A wanted lattice parameter a for PbTe (rock salt): finding the right pressure

The task is to find the pressure at which PbTe (rock salt) has a lattice parameter a of 6.434 Å, within 0.005 Å. For this, calculations are made with PBEsol in VASP. Runs are restricted to a fixed set of settings, namely 0, 0.5, 1 and 1.5 GPa.

The search is started at 0 GPa, where 6.443 Å is obtained. A value that is too high has been obtained. As pressure usually shortens the lattice parameters, the next run is made at 1 GPa. This run yields 6.398 Å. The target is enclosed by the results at 0 GPa and 1 GPa. For this reason 0.5 GPa, between them, is tried next. It gives 6.420 Å. For the target of 6.434 Å, the two neighbouring settings 0 GPa and 0.5 GPa bracket the value, but each misses it by more than the tolerance. The closest result is therefore taken: 6.443 Å, obtained with 0 GPa. A linear estimate places the target at about 0.20 GPa.